Among 8 crystals of the CdI2 type, we look for one with an elastic constant C12 of 27.15 GPa, within 1.00 GPa. Each candidate is calculated in turn, using PET-OMat-S+D3(BJ) in UPET. From earlier calculations, the candidates have these values of mean nearest-neighbour distance:

| candidate | mean nearest-neighbour distance (Å) |
|---|---|
| MgBr2 | 2.673 |
| VI2 | 2.814 |
| HfSe2 | 2.668 |
| SiS2 | 2.300 |
| VCl2 | 2.471 |
| ZrS2 | 2.557 |
| SiO2 | 1.802 |
| HfS2 | 2.537 |

In earlier results for crystals of the CdI2 type, candidates with a larger mean nearest-neighbour distance have mostly had a lower elastic constant C12, which points the search in a useful direction. We calculate MgBr2 first and obtain 19.59 GPa. Too low. The next candidate, ZrS2, has a smaller mean nearest-neighbour distance (2.557 Å) and gives 28.78 GPa. Too high. The next candidate, HfSe2, has a larger mean nearest-neighbour distance (2.668 Å) and gives 27.59 GPa. Since the result lies within the tolerance, this is the crystal sought and no further candidates need checking.